The uniaxial stress of CeO2 (fluorite) depends on the strain along [111] under uniaxial stress. We look for the strain along [111] under uniaxial stress that gives -2.521 GPa, within 0.300 GPa. For this we run LAK calculations in VASP. The calculations can be done only at -2, -1, +1 and +2 %.

The first setting tried is +1 %. It yields 1.304 GPa. So far the result is too high. Since more stretching needs more tensile stress, we move to -1 %. The result is -1.313 GPa.

A straight line through the last two runs reaches the target at about -1.9 %. The nearest available setting is -2 %. It gives -2.725 GPa. This value is close enough to the target. No further runs are needed.